Which of the 8 crystals of the CsCl type reaches a Fermi velocity of 3.19 ×10⁵ m/s, within 0.07 ×10⁵ m/s? We answer this by calculating candidates one at a time with PW91 in SIESTA. Below are the values of volume per atom for all candidates, as obtained in earlier calculations.

| candidate | volume per atom (Å³) |
|---|---|
| ScAg | 20.1 |
| FeNi | 11.7 |
| MgAg | 18.4 |
| FePd | 14.2 |
| TiAg | 17.6 |
| CuPt | 13.8 |
| FePt | 14.5 |
| LaAg | 27.3 |

Among crystals of the CsCl type, a larger volume per atom has mostly gone together with a higher Fermi velocity in earlier results. That trend helps decide which candidate to try next.

A first run for FePd yields 2.79 ×10⁵ m/s. That is too low, so the next candidate should have a larger volume per atom. We chose FePt, whose volume per atom is 14.5 Å³, and it gives 3.15 ×10⁵ m/s. With this value inside the tolerance, the search is complete and this crystal is the answer.